Task: among 11 crystals that contain silver, locate one whose formation energy lies within 0.06 eV/atom of -2.16 eV/atom. Each candidate gets its own PBE+U calculation in VASP.

We already have the mean atomic mass of each candidate, listed here:

| candidate | mean atomic mass (u) |
|---|---|
| CsGd2Ag3Te5 (Cmcm) | 128 |
| MnAgMo2O8 (P2/c) | 40 |
| VMnAgF6 (C2) | 36 |
| ScCrAgO4 (Imma) | 38 |
| V2Ag3AuO6 (Pc) | 60 |
| RbCrAgF6 (Imma) | 40 |
| KMnAg2O3 (Pnma) | 51 |
| GaFeAg2F7 (Imma) | 43 |
| CoAg10Pb3O12 (C2) | 75 |
| V5AgO8 (Pmna) | 35 |
| FeNiAg2F6 (R-3) | 44 |

The choice follows a trend from earlier results: in crystals that contain silver, the mean atomic mass and formation energy mostly rise together, so a higher mean atomic mass points to a higher formation energy. We begin the search at CsGd2Ag3Te5, which yields -1.08 eV/atom. The result lies above the target. Next is CoAg10Pb3O12, whose mean atomic mass is lower (75 u), and it yields -0.77 eV/atom. The result for CoAg10Pb3O12 moves away from the target, against the rule of thumb. So the mean atomic mass is not all that counts, and we continue. Since the value is too high, we try V5AgO8, which has a lower mean atomic mass (35 u). Result: -2.17 eV/atom. That matches -2.16 eV/atom, and the search ends with this crystal after three runs.